**Finding a target density of states near the Fermi level among crystals of space group P4/mmm that contain cobalt**

Using PBEsol in Quantum ESPRESSO 7.5, I calculate the density of states near the Fermi level of 8 crystals of space group P4/mmm that contain cobalt one by one until one comes to 0.9 states/eV per atom, within 0.1 states/eV per atom.

The table below lists the mean nearest-neighbour distance of each candidate, taken from earlier calculations.

```
candidate	mean nearest-neighbour distance (Å)
CoPdSi2	2.453
Ti3Co2Cu	2.553
Ta2CoCu	2.688
Fe3Co2Pd	2.454
CoNiSi4	2.301
Al2CoNi	2.463
CaCoO2	2.020
TaNbCo6	2.533
```

In earlier results for crystals of space group P4/mmm that contain cobalt, the mean nearest-neighbour distance and the density of states near the Fermi level mostly rise together: a larger mean nearest-neighbour distance usually means a higher density of states near the Fermi level. I let this guide the search.

Starting with Al2CoNi, I find 0.6 states/eV per atom. Too low. The next candidate should have a larger mean nearest-neighbour distance, so I pick Ta2CoCu (2.688 Å), which gives 0.9 states/eV per atom. That fits 0.9 states/eV per atom within the tolerance, and the search ends after two runs.